Candidates are calculated one after another until one has an effective hole mass of 0.63 mₑ, within 0.09 mₑ. The pool holds 9 crystals of four elements. The method is LDA in SIESTA. Relaxation of the structures was done separately, with PBEsol.

Earlier calculations provide the band gap for all candidates. The table gives them.

```
candidate           band gap (eV)
Na2Cd3Se2S2 (Cmm2)            1.0
AlGa2InO6 (Cm)                2.1
TaNbAg2O6 (R3)                1.5
ScInSi2O7 (C2)                3.5
Ti2GePbO6 (P4/mmm)            1.8
Ba2CaSn3O9 (Cmmm)             0.8
CsNbWO6 (Imma)                2.7
AlGaInP3 (P3m1)               1.0
Al2GaBAs4 (Cm)                0.3
```

The choice of candidate follows a rule for crystals of four elements. In earlier results, a larger band gap mostly came with a larger effective hole mass.

For AlGa2InO6, the first candidate, the effective hole mass is 2.79 mₑ. The target is lower. Hence Ba2CaSn3O9 is tried, whose band gap is smaller at 0.8 eV. Its value is 0.99 mₑ. The linear estimate from the last two results is a band gap of roughly 0.5 eV. Al2GaBAs4, with 0.3 eV, is the closest of those left, and its result is 0.20 mₑ. The search ends without a match. The results so far and the rule that guided the search place the wanted band gap between 0.3 eV and 0.8 eV. No untried candidate has a band gap in that range. The closest result was that of Ba2CaSn3O9, at 0.99 mₑ.